Using revPBE in the unnamed plane-wave code, the pressure of P (fcc) is calculated at several values of the volume per atom until it comes to 10 GPa, within 1 GPa. The calculations are limited to 12.941, 13.528, 14.706 and 16.47 Å³, and no other settings are possible.

A first calculation at 14.706 Å³ gives 0 GPa. The value so far is too low. Since a smaller volume means a higher pressure, the next setting should lie on the side that corrects this, so the next run uses 12.941 Å³. It gives 15 GPa. A straight line through the last two runs reaches the target at about 13.53 Å³. The nearest available setting is 13.528 Å³, which gives 9 GPa. With this, the target 10 GPa is met within the tolerance. The search is complete.